Which of 15 crystals of three elements has a minimum direct gap of 0.85 eV, to within 0.10 eV? To answer this, candidates are calculated one after another with revPBE in GPAW. The calculations were performed on structures that had been relaxed with r2SCAN beforehand.

As a basis for the selection, the table lists the previously known mean atomic mass of each candidate.

```
candidate         mean atomic mass (u)
Cd2P3I (C2/c)                       74
Cd3Se2S (I-4m2)                     88
ZrTi3O8 (Pmmm)                      30
Si3GeO8 (C2/m)                      24
ZrHfO4 (P2_1)                       56
ZrSnO4 (Pnc2)                       46
HfTi3O8 (C2/m)                      38
B3P2N (Imm2)                        18
Al4InSb5 (Cm)                       83
Si7SnC8 (P3m1)                      26
Pb2SO5 (C2/m)                       66
CsAuCl3 (I4/mmm)                    87
ZnCdSe2 (P-4m2)                     84
SnSiO4 (Fmmm)                       35
Si3SnO8 (Fmm2)                      28
```

The choice of candidates is guided by earlier results for crystals of three elements, in which a higher mean atomic mass mostly accompanies a smaller minimum direct gap.

Starting with B3P2N, one obtains a minimum direct gap of 1.16 eV.

Since the result is too high, the search moves to a higher mean atomic mass. The candidate Si7SnC8, whose mean atomic mass is 26 u, gives 2.50 eV.

For Si7SnC8 the result departs from the target rather than approaching it. The mean atomic mass therefore cannot be the sole guide, and further candidates are examined. As the result exceeds the target, the next candidate should have a higher mean atomic mass. Pb2SO5, at 66 u, is chosen and yields 3.29 eV.

With Pb2SO5, the result moves in the opposite direction to that suggested by the rule of thumb. The mean atomic mass is clearly not all that counts, and the search continues with the remaining candidates. As the result exceeds the target, the next candidate should have a higher mean atomic mass. Cd3Se2S, at 88 u, is chosen and yields 0.82 eV.

This result matches the target within the tolerance, so the crystal is the one being looked for. The search required four runs.